This section looks for a band gap of 1.3 eV, to within 0.2 eV, among 13 crystals that contain zirconium. The band gap of each candidate is computed separately with PBE in Quantum ESPRESSO 7.5. The geometries were taken from an earlier relaxation with PBEsol.

The known mean atomic mass of the candidates is as follows.

```
candidate                  mean atomic mass (u)
ZrTaN2 (P-6)                              75.05
ZrCdAu6S6 (R3)                           112.70
ZrZn2SiO6 (R3)                            34.61
ZrGeO3 (cubic perovskite)                 42.37
Zr2Hf2TiN5 (R-3m)                         65.73
Zr2Hf2SiGe3O16 (P-4m2)                    43.39
Zr2SiGeO8 (I-4)                           34.26
Ba2ZrHfO6 (P4/mmm)                        64.04
ZrO2 (rutile)                             41.07
Ba4Zr3TiO12 (Im-3m)                       53.14
ZrFe2 (cubic Laves)                       67.64
ZrW3O8 (P1)                               64.23
ZrPtGe (half-Heusler)                    119.64
```

Since earlier results for crystals that contain zirconium mostly pair a higher mean atomic mass with a smaller band gap, the candidates are chosen accordingly.

The first candidate is ZrFe2, with a band gap of 0.0 eV. The value is too low, so we turn to ZrGeO3, whose mean atomic mass is lower at 42.37 u. Its result is 1.5 eV. The crystal matches the target value 1.3 eV within the tolerance, which ends the search.